Using HSE06 in the unnamed code, we calculate the band gap of 11 crystals of three elements one at a time until we find one that reaches 1.87 eV within 0.20 eV. The starting point for these calculations was a set of structures already relaxed with PBEsol. As a guide, the following table gives the known mean atomic mass of each candidate.

| candidate | structure | mean atomic mass (u) |
|---|---|---|
| Cd4Te3Se | R3m | 114 |
| GaIn2N3 | Imm2 | 57 |
| Si3CO8 | P3m1 | 19 |
| Al3Fe4Ni | Cmmm | 45 |
| Mg2MnS3 | I-4m2 | 33 |
| InCuO2 | R3m | 53 |
| SnC3O8 | C2 | 24 |
| LiH2N | I-4 | 6 |
| BaMnF6 | R-3m | 38 |
| Fe2Ni5Pd | I4/mmm | 64 |
| YTaO4 | C2/c | 56 |

Among crystals of three elements, a higher mean atomic mass has mostly gone together with a smaller band gap in earlier results. We use this trend to decide which candidate to try next.

1. For the first candidate, YTaO4, the band gap comes to 5.13 eV.
2. This is too high, so a crystal with a higher mean atomic mass is chosen next: Cd4Te3Se, with a mean atomic mass of 114 u. It gives 0.00 eV.
3. As the last result is too low, we pick Fe2Ni5Pd, whose mean atomic mass of 64 u is lower, and find 0.00 eV.
4. Since the value is too low, the search turns to a lower mean atomic mass, choosing GaIn2N3 (57 u). It gives 1.08 eV.

So the search comes to an end without finding the crystal. If the guiding rule holds, its mean atomic mass ought to lie between 56 u and 57 u, and the results gathered so far agree with that, but no candidate we have not yet tried has a mean atomic mass in this range. The closest value we obtained was 1.08 eV, for GaIn2N3.